This record covers a search among 13 crystals of three elements for a band gap of 1.8 eV within 0.1 eV. The band gap of each candidate was calculated individually, using PBEsol in GPAW. Before these calculations, all structures were relaxed with HSE06.

The mean atomic mass was known for each candidate in advance:

| candidate | mean atomic mass (u) |
|---|---|
| Ba2MgAs2 (Cmc2_1) | 90 |
| VCuO3 (R-3) | 32 |
| Bi2SeO2 (I4/mmm) | 106 |
| Al3BP4 (Amm2) | 27 |
| NbAlO4 (P2_12_12) | 31 |
| Ga3PN2 (Cmc2_1) | 45 |
| Ga3AsN2 (Cmc2_1) | 52 |
| AlAgSe2 (I-42d) | 73 |
| MgGeAs2 (I-42d) | 62 |
| ZrTiO4 (Pmmm) | 34 |
| TaGaO4 (P2/c) | 52 |
| AuSbTe (C2/c) | 149 |
| TiSiO4 (F-43m) | 23 |

Earlier results for crystals of three elements showed that those with a higher mean atomic mass mostly had a smaller band gap. This trend was used to choose the next candidate.

The search started with AuSbTe, which gave 0.4 eV. The value was below the target. Bi2SeO2 followed, with a lower mean atomic mass of 106 u, and yielded 0.4 eV. With the result too low, the search moved to a lower mean atomic mass: MgGeAs2 (62 u), which gave 0.6 eV. Too low. The next candidate, TiSiO4, had a lower mean atomic mass (23 u) and gave 4.0 eV. A straight-line estimate through the two latest results pointed to a mean atomic mass near 48 u. Among the candidates left, Ga3PN2 (45 u) was closest. Its result was 1.8 eV. This crystal satisfied the criterion, and the search was closed.